### Crystals that contain chlorine selected by longitudinal speed of sound

This section identifies which of 12 crystals that contain chlorine has a longitudinal speed of sound of 3.101 km/s, within 0.080 km/s. The longitudinal speed of sound is calculated for one candidate at a time with SevenNet-l3i5 in SevenNet.

Already known for all candidates is the mean atomic mass, shown in the table below.

| candidate | mean atomic mass (u) |
|---|---|
| Na4MgCdCl8 (P2/m) | 37 |
| Li5Br4Cl (I4/mmm) | 39 |
| KCuCl2 (P4/mmm) | 43 |
| CsKHCl (P4mm) | 52 |
| CdPtCl6 (R-3) | 65 |
| CsRbClF (P4mm) | 68 |
| CsRbHfCl6 (F-43m) | 68 |
| Cd2ClOF (Cmme) | 59 |
| K5Br4Cl (I4/mmm) | 55 |
| CsRbSnCl6 (F-43m) | 61 |
| HfTiCl6 (Fm-3m) | 55 |
| Zn2PCl (P-6m2) | 49 |

Among crystals that contain chlorine, a higher mean atomic mass has in earlier results mostly gone together with a lower longitudinal speed of sound, and the selection follows this relation.

The initial calculation, for Li5Br4Cl, yields 3.925 km/s. This is too high, so a crystal with a higher mean atomic mass is taken next: Zn2PCl, whose mean atomic mass is 49 u. It gives 4.289 km/s. Contrary to the guide, the result for Zn2PCl lies further from the target. The mean atomic mass alone does not decide the outcome, so the search proceeds. Since the result is too high, CdPtCl6 is chosen next for its higher mean atomic mass (65 u). Its calculation yields 3.116 km/s. This crystal is therefore the one sought, and the search ends.